Goal: find which of 13 crystals that contain aluminium has a minimum direct gap of 3.293 eV, within 0.100 eV. We calculate the minimum direct gap one candidate at a time with DD-RSH-CAM in VASP 6.6.1. The crystal structures were relaxed beforehand with r2SCAN.

The candidates with their known mean atomic mass:

```
candidate,structure,mean atomic mass (u)
Al5InAs6,C222,58.27
AlBiO3,R3c,56.79
Al3Ga3AsP5,P3m1,43.33
Al2GaSbP2,Imm2,51.23
Al2GaInN4,Amm2,36.82
AlGa3Sb4,Amm2,90.40
AlPSe2S2,C2,46.67
AlGaCu2Se2S2,C2,55.73
Al3InAs4,I-42m,61.93
Y2AlInN4,P3m1,46.96
Al3CuAs2Te2,P-4m2,68.69
Al3CuAs2S2,P-4m2,44.81
AlGaO3,R3c,28.94
```

For crystals that contain aluminium, past results show mean atomic mass and minimum direct gap mostly moving in opposite directions: a higher mean atomic mass, a smaller minimum direct gap. That steers the search.

Starting with AlGa3Sb4: 0.843 eV. Below target. Next is Al3CuAs2Te2, with a lower mean atomic mass (68.69 u). Result: 1.736 eV. From a straight line through the last two results, we'd want a mean atomic mass near 30.84 u. AlGaO3 comes nearest (28.94 u) and gives 7.573 eV. Linear estimate: a mean atomic mass of about 58.09 u. The nearest remaining candidate is Al5InAs6 at 58.27 u, which gives 2.294 eV. A straight line through the last two results puts the target at a mean atomic mass of about 52.72 u. Of those left, Al2GaSbP2 (51.23 u) is closest, and it gives 1.427 eV. The result for Al2GaSbP2 goes against the guide, so there is more at play than mean atomic mass. We keep going. Since the result is below the target, we look for a lower mean atomic mass. Al2GaInN4, at 36.82 u, gives 3.289 eV. Al2GaInN4 meets the target with 3.289 eV, after six runs.